Finding the biaxial strain in the (001) plane that gives Ga3In2As5 (Imm2) the wanted density

This entry tracks the search for the biaxial strain in the (001) plane that brings the density of Ga3In2As5 (Imm2) to 5.29 g/cm³, within 0.01 g/cm³, using PBE calculations in VASP. The available runs cover -2.4, -1.6, -0.8 and 0 %, and nothing in between or beyond.

We start at 0 %, which gives 5.20 g/cm³. So far the result is too low. We know that stretching a crystal usually lowers its density, so the search moves to -1.6 %. That run gives 5.29 g/cm³. This lands within the tolerance around the target of 5.29 g/cm³, so no further runs are needed.